### Finding the biaxial strain in the (100) plane that gives Ta6MnCoC8 (C2/m) a target density

The goal is a density of 13.34 g/cm³, within 0.02 g/cm³, for Ta6MnCoC8 (C2/m), and the setting we vary is the biaxial strain in the (100) plane. All runs use PBEsol in VASP 6.6.1. Runs are only possible at the following settings: -1, 0, +1 and +2 %.

The first run, at -1 %, gives 13.47 g/cm³. Our current value is too high. Physics points the way here: stretching a crystal usually lowers its density. Following that, we moved to +1 % and obtained 13.19 g/cm³. The linear estimate from the last two runs is about -0.1 %. The closest setting we can use is 0 %, which yields 13.33 g/cm³. That is close enough to the target of 13.34 g/cm³, and no further runs are needed.